Goal: find the strain along [0001] under uniaxial stress at which the volume per atom of TaMo3As4 (P-6m2) reaches 16.658 Å³, within 0.005 Å³. Calculations with PBE in VASP are used to answer this. Available settings for the runs: -1, 0, +1 and +2 %, and no others.

Starting point +1 % yields 16.727 Å³.

Result too high at this point. It is known that stretching a crystal usually gives it more volume. Following that, −1 % was tried and gave 16.656 Å³.

This meets the tolerance. Search finished.

Exactly 16.658 Å³ would correspond to about −0.94 %, interpolated between runs.